We look for the biaxial strain in the (0001) plane at which the density of Mg4TeSeS2 (P3m1) reaches 2.922 g/cm³, within 0.009 g/cm³, using PBE in VASP. Runs can only be done at -4.5, -3, -1.5 and 0 %.

First, at 0 %: 2.873 g/cm³. Next comes -1.5 %, chosen because stretching a crystal usually lowers its density and the value so far is too low. This run gives 2.928 g/cm³. The target of 2.922 g/cm³ is thus met within the tolerance after two runs. For exactly 2.922 g/cm³, interpolation between runs suggests about -1.34 %.